The task is to find which of 11 crystals that contain palladium comes to a formation energy of -0.515 eV/atom, allowing 0.020 eV/atom. The candidates are calculated with PET-OMat-S in UPET, one at a time. The volume per atom of each candidate is already known from earlier calculations and is listed in the table below.

| candidate | structure | volume per atom (Å³) |
|---|---|---|
| TiPd | P4/nmm | 16.004 |
| CoNi2Pd3 | Amm2 | 13.314 |
| Pd5B | I4/mmm | 14.305 |
| Y2ZnPdSn4 | P4/mmm | 23.027 |
| Co2Pd2RuSi5 | P4mm | 12.534 |
| SrPd2BiP | I4mm | 22.302 |
| HfNiPd2Si4 | Pm | 15.149 |
| MnFe2Ni7Pd2 | P4mm | 11.976 |
| CoPdB | Ima2 | 10.413 |
| Pd2SiGe | P2_1 | 15.506 |
| LaPdSn | P-62m | 24.343 |

Earlier results for crystals that contain palladium show that those with a larger volume per atom mostly have a lower value of the formation energy. This was used to guide the choice of candidates. The first candidate is Co2Pd2RuSi5, and its formation energy comes out as -0.346 eV/atom. The value is too high. The next choice is therefore HfNiPd2Si4, which has a larger volume per atom of 15.149 Å³, and its result is -0.406 eV/atom. Since the result is above the target, a crystal with a larger volume per atom is chosen next. This is Pd2SiGe, whose volume per atom is 15.506 Å³, and it gives -0.374 eV/atom. The result for Pd2SiGe moved away from the target, against the rule of thumb, so the volume per atom is not all that counts. The search goes on from here. Since the result is above the target, a crystal with a larger volume per atom is chosen next. This is SrPd2BiP, whose volume per atom is 22.302 Å³, and it gives -0.644 eV/atom. The value is too low. The next choice is therefore TiPd, which has a smaller volume per atom of 16.004 Å³, and its result is -0.527 eV/atom. This result is close enough to the target of -0.515 eV/atom, so the search ends with this crystal after five runs.